### Searching among crystals of space group P3m1 for a chosen minimum direct gap

Our question is which of 11 crystals of space group P3m1 has a minimum direct gap of 0.57 eV, allowing a tolerance of 0.08 eV. We calculate the minimum direct gap with TPSS in VASP, one candidate after another. It is important to know that the atomic positions and cell shapes came from an earlier relaxation with PBE. The following table lists the candidates together with their mean atomic mass, which is already known.

```
candidate,mean atomic mass (u)
Cd3Te2Se,111.90
Al4As3P,45.46
GaInP2,61.62
LaYO3,55.16
Al3InB2N6,25.12
AlGaIn2N4,47.80
Si3Ge,39.22
Ga4As3P,66.83
AlIn2As3,80.23
Mg2PCl,28.76
Si5SnC6,27.60
```

We can let earlier results guide the search. Among crystals of space group P3m1, those with a higher mean atomic mass have mostly shown a smaller minimum direct gap.

1. To get started, we calculate AlIn2As3 and obtain 0.17 eV.
2. This is too low, so we next try a crystal with a lower mean atomic mass: Ga4As3P, whose mean atomic mass is 66.83 u. It gives 0.58 eV.

That is close enough to 0.57 eV, which makes this crystal the one we wanted. We needed two runs to find it.